### Search of crystals of three elements for a target effective electron mass

Which of 15 crystals of three elements has an effective electron mass of 0.78 mₑ within 0.03 mₑ? Candidates are calculated one at a time with LDA in GPAW 26.7.0. Before these calculations, all structures had been relaxed with PBE.

Candidate minimum direct gaps from earlier calculations are tabulated below.

```
candidate         minimum direct gap (eV)
Zn3SeS2 (P3m1)                       1.18
Na2PtO2 (Immm)                       1.82
Hf2GeO6 (C222)                       4.31
Be3HgS4 (P3m1)                       0.84
InBN2 (P3m1)                         0.79
AlGa5P6 (P3m1)                       1.25
GeSnO3 (Amm2)                        2.02
Mg2ZnO3 (P-3m1)                      2.95
Ba3Se2S (P-6m2)                      2.09
ZnGa2Te4 (I-4)                       0.86
Li2GeS3 (Cc)                         2.17
GaIn2P3 (C222_1)                     0.52
MgZn5O6 (P31m)                       1.06
LiBiO3 (R-3)                         1.25
GeC2O6 (C222)                        3.97
```

Within crystals of three elements, earlier results link a larger minimum direct gap to a larger effective electron mass in most cases. The selection relies on this.

First run: Zn3SeS2, giving 0.12 mₑ.

Since the value falls short of the target, GeC2O6 is chosen next for its larger minimum direct gap of 3.97 eV. Result: 0.77 mₑ.

This crystal satisfies the requirement, so no further candidates are checked. Total: two runs.